The task is to find the biaxial strain in the (010) plane at which the mean nearest-neighbour distance of Sc2ZrAs2S2 (Pmmm) reaches 2.5373 Å, within 0.0060 Å. This is answered by calculations with LDA in SIESTA 5.4.2. Calculations can be carried out only at the following settings: -3, -1.5, 0, +1.5 and +3 %.

A first run is made at 0 %. It gives 2.5706 Å.

With the value too high, the choice of the next setting follows from physics: stretching a crystal usually moves its atoms apart. The run at -3 % gives 2.4956 Å.

A straight line through the last two runs reaches the target at about -1.3 %. The nearest available setting is -1.5 %, which gives 2.5342 Å.

The result agrees with the target of 2.5373 Å within the tolerance, so the search is complete after three runs.

The runs described above are listed in the table below, in the order in which they were carried out.

```
strain (%),mean nearest-neighbour distance (Å)
0,2.5706
-3,2.4956
-1.5,2.5342
```